Locating a target formation energy among crystals that contain indium

A crystal with a formation energy of -1.37 eV/atom, within 0.04 eV/atom, was searched for among 11 crystals that contain indium. To this end, the formation energy was computed with UPET 0.3.1, using PET-OMat-S+D3(BJ), for one candidate at a time.

For each candidate, the mean atomic mass is already known and is given in the table below.

| candidate | structure | mean atomic mass (u) |
|---|---|---|
| AlIn2As2P | I-4m2 | 72.91 |
| In4As3P | R3m | 89.38 |
| YScInN3 | Cmmm | 48.45 |
| In2SbP | P3m1 | 95.59 |
| InBi3Te3Se3 | R3m | 136.15 |
| Al3InN4 | Cmmm | 31.47 |
| Ga2In2TeSe3 | P3m1 | 91.70 |
| GaIn3Se3S | Cm | 85.39 |
| In2TeS | P3m1 | 97.32 |
| In4CuAgAs2Te4 | C222 | 107.58 |
| Sc3Al3InN7 | I4mm | 30.62 |

The choice of the next candidate was based on earlier results for crystals that contain indium, according to which a higher mean atomic mass is mostly accompanied by a higher formation energy. The calculation for InBi3Te3Se3, chosen as the first candidate, yielded -0.31 eV/atom. Since the value exceeded the target, YScInN3, with a lower mean atomic mass of 48.45 u, was calculated next, yielding -1.26 eV/atom. According to a linear estimate, the target corresponded to a mean atomic mass of about 38.30 u. The next candidate was Al3InN4 (31.47 u), which gave -0.88 eV/atom. The value for Al3InN4 runs against the assumed trend and lies further from the target, which shows that more than the mean atomic mass is involved. Further candidates were considered. Since the value exceeded the target, Sc3Al3InN7, with a lower mean atomic mass of 30.62 u, was calculated next, yielding -1.38 eV/atom. This crystal is therefore the one that was sought, and the search was ended.